I searched for the strain along [001] under uniaxial stress at which the uniaxial stress of La2TaNbO8 (P2) is 0.7 GPa, give or take 0.2 GPa, using MACE-MPA-0+D3(BJ) in MACE. Runs are possible at -1, -0.5, +0.5 and +1 % and at no setting in between.

The first run, at −1 %, gave −1.6 GPa.

With the current value too low, and given that more stretching needs more tensile stress, the sensible next step was −0.5 %. It produced −0.8 GPa.

Going by a straight line through the last two points, about +0.44 % should hit the target. The nearest setting, +0.5 %, gave 0.8 GPa.

That was close enough, so the search ended after three runs.